At what strain along [0001] under uniaxial stress is the volume per atom of BaTiO3 (R3m) equal to 13.77 Å³, within 0.02 Å³? PBE calculations in VASP give the answer. The search is limited to -2, -1, 0, +1 and +2 %, as runs at other settings are not possible.

A run at 0 % yields 13.54 Å³.

+2 % comes next, because stretching a crystal usually gives it more volume and the value so far is too low. It gives 13.77 Å³. That result is close enough to 13.77 Å³. The search stops after two runs.